Screening of point defects in crystals that contain gallium for a chosen substitution energy

The question is which of 8 point defects in crystals that contain gallium has a substitution energy of 1.26 eV, within 0.20 eV. The substitution energy is calculated with PBEsol in the unnamed code, one candidate at a time.

The following table gives the distance to the site's neighbours of the candidates. These values come from earlier calculations.

```
candidate	crystal structure	defect	mean distance to neighbours (Å)
GaAs	wurtzite	Bi-doped, cell of 48 atoms	2.647
ZnGa2S4	I-4	N-doped, cell of 35 atoms	1.927
Ba3Al3Ga2	P6_3/mmc	La-doped, cell of 32 atoms	3.487
Al2Ga3As5	R3m	P-doped, cell of 40 atoms	2.392
Ga4CdO7	C2/c	Hg-doped, cell of 24 atoms	2.171
YGaO3	Pnma	Ge-doped, cell of 40 atoms	2.012
Al2Ga4As5N	Pm	Hg-doped, cell of 24 atoms	2.542
La3GaO	Pm-3m	Cl-doped, cell of 40 atoms	2.638
```

Guide for the search: earlier results for point defects in crystals that contain gallium. In these, the substitution energy is mostly lower where the distance to the site's neighbours is larger.

The first calculation is for Cl-doped La3GaO. The result is 4.20 eV. Too high. The next pick is La-doped Ba3Al3Ga2, whose distance to the site's neighbours is larger, at 3.487 Å. It gives -0.48 eV. The value lies below the target. So the next candidate should have a smaller distance to the site's neighbours. Bi-doped GaAs is chosen, at 2.647 Å. Its result is 1.14 eV. The tolerance is met. This crystal is the result of the search.